The question is which of 11 chlorine-doped crystals has a substitution energy of 0.732 eV, within 0.060 eV. The substitution energy was calculated for one candidate at a time, with PBEsol in VASP 6.6.1. For each candidate, the distance to the site's neighbours from earlier calculations is as follows.

```
candidate,crystal structure,defect,mean distance to neighbours (Å)
Ca6Pb2SeN,Fm-3m,"Cl-doped, cell of 40 atoms",2.756
MgZnO2,R-3m,"Cl-doped, +2.4% biaxial strain in the (0001) plane, cell of 28 atoms",2.420
CdSn2Te2Se,P3m1,"Cl-doped, cell of 24 atoms",3.028
MgCdS2,R3m,"Cl-doped, cell of 28 atoms",2.705
In2TeC,R3m,"Cl-doped, cell of 28 atoms",2.889
NiTeSe,P3m1,"Cl-doped, cell of 27 atoms",2.400
CoS2,Pa-3,"Cl-doped, cell of 24 atoms",2.394
Cu2S,I4_1/amd,"Cl-doped, +0.75% biaxial strain in the (001) plane, cell of 24 atoms",2.342
PbO2,rutile,"Cl-doped, cell of 24 atoms",2.602
Cs6ZnSnS6,Cm,"Cl-doped, cell of 28 atoms",2.835
Ti5S8,C2/m,"Cl-doped, cell of 26 atoms",2.557
```

Among chlorine-doped crystals, a larger distance to the site's neighbours has generally gone together with a lower substitution energy in earlier results. The selection here is guided accordingly. The calculation for Cl-doped Cu2S, the first candidate, gives 1.067 eV. That is too high, so the next candidate should have a larger distance to the site's neighbours: Cl-doped CoS2, at 2.394 Å. It gave 0.710 eV. This crystal is accordingly the one that was being looked for, and no further candidates need to be examined.